We search 14 films that contain sulfur for an ionisation energy of 6.85 eV, allowing 0.07 eV either way. One candidate at a time, the ionisation energy is calculated with PBE0@PBE in GPAW. The structures used here come from an earlier relaxation with PBE. Earlier calculations give us a starting point: the band gap of each candidate, shown in the table below.

\begin{tabular}{lrrr}
\hline
candidate & crystal structure & film & band gap (eV) \\
\hline
Zn3CdSe2S2(11-20) & P3m1 & 10.0 Å & 3.31 \\
Cd3Te2S(10-10) & – & 12 Å, S at the surface & 2.31 \\
La2SO2(11-20) & P-3m1 & 6.1 Å & 4.09 \\
Cd3TeSeS(100) & Imm2 & 6.6 Å & 2.64 \\
Ge5Te3SeS(010) & Cm & 6.2 Å & 1.74 \\
NaYS2(11-20) & R-3m & 6.0 Å & 3.64 \\
AgPS3(110) & C2/m & 22.6 Å & 3.30 \\
Si5S2O8(0001) & – & 9 Å, S at the surface & 4.90 \\
MgZn3Se2S2(11-20) & P3m1 & 10.0 Å & 3.88 \\
Pb6Te2SeS3(110) & P2/m & 3.8 Å & 1.68 \\
CdPbSeS(11-20) & R3m & 8.5 Å & 3.18 \\
Zn3TeSeS(11-20) & P3m1 & 4.1 Å & 4.20 \\
Ge4Se5S3(100) & C2 & 10.2 Å & 2.86 \\
BaSeS(010) & Cc & 9.9 Å & 2.95 \\
\hline
\end{tabular}

Earlier results for films that contain sulfur show that those with a larger band gap mostly have a higher ionisation energy as well. We use this to guide the choice among the candidates.

We begin with Cd3Te2S(10-10), which gives 6.39 eV. The value lies below the target, so we turn to Cd3TeSeS(100), whose band gap of 2.64 eV is larger. It comes out at 6.28 eV. The result for Cd3TeSeS(100) moved away from the target, against the rule of thumb, so band gap is not all that matters. The search goes on. We are too low, which points to a crystal with a larger band gap. With 3.30 eV, AgPS3(110) fits, and it gives 6.83 eV. This is the crystal we were looking for.